We want to know at which pressure the lattice parameter c of TiNb4N5 (C2/m) comes to 7.6406 Å, allowing a deviation of 0.0060 Å. Calculations with r2SCAN in VASP give the answer. The set of allowed settings is limited to 0, 3, 6 and 12 GPa.

At 0 GPa, the first run gives a value of 7.6684 Å.

At this point the value is too high. It is known that pressure usually shortens the lattice parameters, so the search moves to 6 GPa. The result there is 7.6081 Å.

A linear estimate from the last two runs puts the target near 2.8 GPa. The nearest setting we can use is 3 GPa. It gives 7.6374 Å.

That is close enough to 7.6406 Å, and no further runs are needed.